**La2O3 (P-3m1): adjusting strain along [11-20] under uniaxial stress to reach a set static permittivity**

The question was at which strain along [11-20] under uniaxial stress the static permittivity of La2O3 (P-3m1) reaches 25.39, within 0.09. We answered it with r2SCAN calculations in the unnamed code. Only the settings -3, -1.5, 0, +1.5 and +3 % were available for the runs.

The search began at 0 %. The result was 26.07. The value was above the target. Since the direction was not yet known, we tried +1.5 % next and got 26.52. The last step went the wrong way, so the next run was at -3 %, on the other side. It gave 25.41. With that, the target was met and the search was closed.